The electron affinity of NbSeI2 (single layer) as a function of the biaxial strain in its plane

Using CP2K 2026.2 with PBE, we search for the biaxial strain in its plane at which the electron affinity of NbSeI2 (single layer) equals 4.641 eV to within 0.020 eV. The crystal structures were not relaxed with the same method. That step had already been done with PBEsol. The settings open to us are limited to -2.4, -1.2, 0, +1.2 and +2.4 %, so only these can be considered.

The first run, at +2.4 %, gives 4.398 eV. Since the first run sat at an extreme setting and gave too low a value, only one direction is left to search. The next run used +1.2 %. It gave 4.474 eV.

If we draw a straight line through the last two results, it meets the target near -1.4 %. We therefore run at -1.2 %, the closest available setting, and obtain 4.636 eV. This value is close enough to the target, so the search is finished.